What we want is the biaxial strain in the (001) plane at which CsSnI2Br (P4/mmm) has a mean nearest-neighbour distance of 3.289 Å, give or take 0.002 Å. To find it, we run r2SCAN calculations in GPAW 26.7.0. Our options for the calculation are -1.5, -0.75, 0, +0.75 and +1.5 %. Any answer has to be one of these.

Our first run is at 0 %, and it returns 3.271 Å. We are too low at this point. The physics helps here: stretching a crystal usually moves its atoms apart. So we move to +1.5 %, and that gives 3.290 Å. So we are within the tolerance of the target and can stop here.